Calculations with PBEsol in VASP were used to determine the biaxial strain in the (10-10) plane at which MnSe (NiAs type) attains a volume per atom of 18.035 Å³, within 0.020 Å³. Within this study, runs can be made at 0, +0.5, +1 and +1.5 % and at no other setting.

A first calculation at 0 % results in 17.703 Å³.

At this stage the result was too low. It is known that stretching a crystal usually gives it more volume, so +1 % was chosen next, giving 17.927 Å³.

From a straight line through the two most recent points, the target lies at roughly +1.48 %. At +1.5 %, the closest setting available, we obtain 18.043 Å³.

Since this result is within the tolerance, no further runs were needed. In total, the search took three runs.